## Density of Ta3Cr3W2N4 (P4mm) as a function of biaxial strain in the (001) plane

At which biaxial strain in the (001) plane does the density of Ta3Cr3W2N4 (P4mm) come to 13.13 g/cm³, within a tolerance of 0.03 g/cm³? This is established through calculations with PBE using VASP. Only the settings -1.2, 0, +1.2 and +2.4 % are accessible to calculation.

The first run, at 0 %, gives 13.56 g/cm³.

The result so far is too high. The relation that stretching a crystal usually lowers its density determines the side on which the search continues, and the calculation at +1.2 % yields 13.34 g/cm³.

A straight line fitted to the last two values meets the target at approximately +2.3 %. The run at +2.4 %, the setting closest to this estimate, returns 13.12 g/cm³.

The target is thereby reached within the tolerance, and the search closes after three runs.

All of the runs are collected below, in the sequence in which they were made.

```
strain (%)  density (g/cm³)
0                     13.56
1.2                   13.34
2.4                   13.12
```